At which biaxial strain in the (100) plane does the volume per atom of Ga3InN4 (Cm) reach 11.85 Å³, within 0.05 Å³? Runs with PBEsol in ABINIT 10.8.3 answer this. Runs are restricted to -3, -1.5, 0, +1.5 and +3 %, and the search is confined to these settings.

The search begins at 0 %, with a result of 12.37 Å³. It is known that stretching a crystal usually gives it more volume. Because the current value is too high, the next run used −1.5 % and obtained 12.10 Å³.

The last two runs, joined by a straight line, point to about −2.9 %. At −3 %, the nearest available setting, the result is 11.84 Å³. This is within the tolerance. The search is complete after three runs.